### Ti8Si5Ge3 (Pm) with the strain along [010] under uniaxial stress varied to match a required mean nearest-neighbour distance

The exercise asked at which strain along [010] under uniaxial stress the mean nearest-neighbour distance of Ti8Si5Ge3 (Pm) reached 2.579 Å, within 0.001 Å. Calculations with MACE-MPA-0 in MACE 0.3.16 were used to answer it. The available settings were 0, +1, +2 and +3 %, and no calculations were made between or beyond them.

A first run was made at 0 %. It gave 2.573 Å. At this stage the value was too low. It is known that stretching a crystal usually moves its atoms apart. The search therefore continued with +2 %, and the result was 2.579 Å. This was within the tolerance of the target, and the search ended after two runs.